Which of these 15 crystals that contain oxygen reaches a band gap of 3.64 eV, to within 0.20 eV? To find out, we run r2SCAN+D3(BJ) calculations in GPAW, one crystal after another. We started from structures that had been relaxed with PBEsol.

We already have the mean atomic mass of all candidates. Here it is:

| candidate | mean atomic mass (u) |
|---|---|
| Li2SO4 (Cmcm) | 15.7 |
| MgZnO2 (P-4m2) | 30.4 |
| LiAlO2 (R-3m) | 16.5 |
| SnO2 (P3_221) | 50.2 |
| Ca4SO3 (Pm-3m) | 30.0 |
| RbLaSn2O6 (P4/mmm) | 55.8 |
| AlIn3O6 (Cm) | 46.7 |
| Sr2SnO4 (I4/mmm) | 51.1 |
| Si2SnO6 (C222) | 30.1 |
| BaO (P6_3/mmc) | 76.7 |
| InIO3 (P6_3) | 57.9 |
| Li4TeO5 (P-1) | 23.5 |
| Ba4SO3 (Pm-3m) | 78.7 |
| AlCuO2 (R-3m) | 30.6 |
| Na3LiC2O6 (Cm) | 16.3 |

Previous results for crystals that contain oxygen show band gap mostly decreasing as mean atomic mass increases, so the candidates are chosen with that in mind. We start with AlIn3O6, which gives 1.73 eV. That is too low, so we move to a crystal with a lower mean atomic mass: Li4TeO5, at 23.5 u. It gives 3.53 eV. The result lies within the tolerance, which makes this crystal the answer.